Take HfO2 (rutile). We change its biaxial strain in the (001) plane until the volume per atom is 13.390 Å³, within 0.030 Å³. The calculations are MACE-MPA-0, done in MACE. There are runs at 0, +1.2, +2.4 and +3.6 %. Those are the only settings we can use.

The search begins at 0 %, which gives 12.737 Å³. Right now we are too low. From physics, stretching a crystal usually gives it more volume. So the next run should use +2.4 %. That run gives 13.163 Å³. Draw a straight line through the last two runs. It hits the target at about +3.7 %. The nearest setting we can use is +3.6 %, and it gives 13.387 Å³. This is close enough to 13.390 Å³. We are done, after three runs.

Here are all the runs from above, in the order they were made.

| strain (%) | volume per atom (Å³) |
|---|---|
| 0 | 12.737 |
| 2.4 | 13.163 |
| 3.6 | 13.387 |